Sought is a crystal among 10 crystals of space group Pm whose maximum atomic spin moment lies within 0.1 μB of 1.0 μB. Calculations use PBEsol in Quantum ESPRESSO 7.5, one candidate after another.

Known densities of states near the Fermi level of the candidates, from earlier calculations, are listed below.

| candidate | DOS within 0.2 eV of the Fermi level (states/eV per atom) |
|---|---|
| Al5CoNi2CuIr | 0.374 |
| CoIr5Si2Ge | 0.778 |
| MnCrB7C | 0.288 |
| TiAl3N4 | 0.326 |
| Al5CoCuPt2Ir | 0.337 |
| CoRu3Si2Ge2 | 0.670 |
| FeCo2Pd5 | 0.899 |
| Co3Ni3Pt2 | 1.116 |
| V2CoPtSi4 | 0.496 |
| CoPtSi | 0.760 |

Among crystals of space group Pm, a higher density of states near the Fermi level has mostly gone with a larger maximum atomic spin moment in earlier results, so the search uses this as a guide.

1. The first candidate is TiAl3N4, with a maximum atomic spin moment of 0.5 μB.
2. To bring the value up, V2CoPtSi4 is taken next, since its density of states near the Fermi level is higher (0.496 states/eV per atom). The result is 0.3 μB.
3. This is a step in the wrong direction: V2CoPtSi4 does not follow the rule of thumb, showing that density of states near the Fermi level is not the only factor. The search continues. To bring the value up, CoPtSi is taken next, since its density of states near the Fermi level is higher (0.760 states/eV per atom). The result is 1.0 μB.

Match found. The search is complete after three runs.